Find, with r2SCAN in VASP, the strain along [010] under uniaxial stress that gives Co3NiSi8 (C2/m) a uniaxial stress of −2.270 GPa within 0.200 GPa. The calculations can be run at -1, -0.5, +0.5 and +1 % and at no other setting.

The run at +0.5 % comes out at 1.151 GPa. Because more stretching needs more tensile stress, a value that is too high calls for −0.5 %. Result: −1.130 GPa. The last two runs, joined by a straight line, point to about −1.00 %. At −1 %, the closest available, the result is −2.215 GPa. This lies within the tolerance. Done after three runs.